Crystals of three elements screened for a given transverse speed of sound

Calculations with PBE in the unnamed code were run one candidate at a time to find which of 12 crystals of three elements had a transverse speed of sound of 2.91 km/s, within 0.09 km/s. The volume per atom of each candidate was already known from earlier calculations and is listed below.

| candidate | volume per atom (Å³) |
|---|---|
| KPd2As2 (P4/mmm) | 21.0 |
| Sn2SeS (R-3m) | 26.3 |
| TiMoN2 (P6_3/mmc) | 9.9 |
| GeSn3O8 (P-4m2) | 13.4 |
| CaMnS2 (I4_1/amd) | 20.1 |
| Na3Li5Se4 (P-43m) | 21.6 |
| AgPO3 (Fd-3m) | 10.0 |
| Mg3HgO4 (P2/m) | 11.2 |
| YHF (half-Heusler) | 13.3 |
| AlInO3 (R32) | 10.9 |
| AlIn6N7 (C2/m) | 12.4 |
| MnNiO3 (R-3) | 9.4 |

We used a trend seen in earlier results for crystals of three elements: a larger volume per atom mostly went with a lower transverse speed of sound.

The search began with TiMoN2. Its transverse speed of sound was calculated as 5.36 km/s. Because the last result was too high, Sn2SeS, with a larger volume per atom of 26.3 Å³, was calculated next and gave 2.34 km/s. A linear estimate based on the last two results gave a volume per atom of about 23.2 Å³. Na3Li5Se4, with 21.6 Å³, came nearest of the candidates left and gave 1.94 km/s. With Na3Li5Se4, the result moved away from the target although the rule of thumb suggested otherwise, so the volume per atom was not the only factor at work. The search continued. Because the last result was too low, GeSn3O8, with a smaller volume per atom of 13.4 Å³, was calculated next and gave 2.97 km/s. This was the crystal we had been looking for, and the search ended there.